In this part I wanted to find out at which thickness of a film with (110) faces the density of states near the Fermi level of AlIr (CsCl type) reaches 0.273 states/eV per atom, within 0.010 states/eV per atom. To answer this I ran calculations with LDA in FLEUR. The crystal structures used here had already been relaxed with PBEsol. I could only run the calculations at 6.3, 10.6, 14.8 and 19 Å.

My first run, at 10.6 Å, gave 0.325 states/eV per atom. The value was above the target, but with only one run I did not know in which direction to change the setting. I therefore tried 19 Å next and got 0.240 states/eV per atom. One of the runs at 10.6 Å and 19 Å was above the target and the other below, so I chose 14.8 Å between them and got 0.268 states/eV per atom. Since this lies within the tolerance, I took it as the final result and stopped.